Among 11 crystals of 5 elements, the one with a transverse speed of sound of 3.28 km/s, within 0.07 km/s, is sought. Candidates are calculated one after another with PBEsol, using VASP. The candidates and their volumes per atom, taken from earlier calculations, are as follows.

| candidate | structure | volume per atom (Å³) |
|---|---|---|
| ZnBeGaCuS4 | I-4 | 17.37 |
| BaSrHfTiO6 | I-4 | 13.08 |
| BaTaAlPbO6 | F-43m | 12.32 |
| Al3Ga3SbAs3P2 | Cm | 22.83 |
| BaSrNbAlO6 | F-43m | 12.12 |
| Zn3Be3TeSe3S2 | P31m | 19.39 |
| BaSrZrTiO6 | F-43m | 13.28 |
| ZrHfTiGeO8 | P2 | 12.46 |
| Rb2KTaNb2O9 | P3m1 | 13.11 |
| AlGaIn2SeS3 | Pm | 21.95 |
| Ba3Al3SiGe2H3 | R3 | 20.53 |

In selecting candidates, use was made of the observation that crystals of 5 elements with a larger volume per atom mostly have a lower transverse speed of sound, according to earlier results.

The search begins with AlGaIn2SeS3, which gives 2.21 km/s. This result is too low, so a crystal with a smaller volume per atom is taken next: BaSrZrTiO6, with 13.28 Å³. It gives 4.20 km/s. By a straight line through the last two points, the target corresponds to a volume per atom of about 17.29 Å³. ZnBeGaCuS4, with 17.37 Å³, is the closest of the remaining crystals and gives 3.25 km/s. Its value lies within the tolerance, and it is thus the crystal sought.